Finding the biaxial strain in the (0001) plane at which Al2AsP (R3m) has a given mean nearest-neighbour distance

We want the mean nearest-neighbour distance of Al2AsP (R3m) to be 2.402 Å, within 0.001 Å. The question is which biaxial strain in the (0001) plane gives this. Calculations with r2SCAN+D3(BJ) in GPAW answer it. The allowed settings are -1, 0, +1 and +2 %. We cannot run a calculation at any other setting.

The first setting is 0 %. The value there is 2.386 Å. We have a value that is too low. It is known that stretching a crystal usually moves its atoms apart. This points to +1 % as the next setting. That run gives 2.395 Å.

A straight line through the last two runs reaches the target at about +1.8 %. The nearest setting available is +2 %. It gives 2.402 Å. The target of 2.402 Å is reached within the tolerance. The search ends after three runs.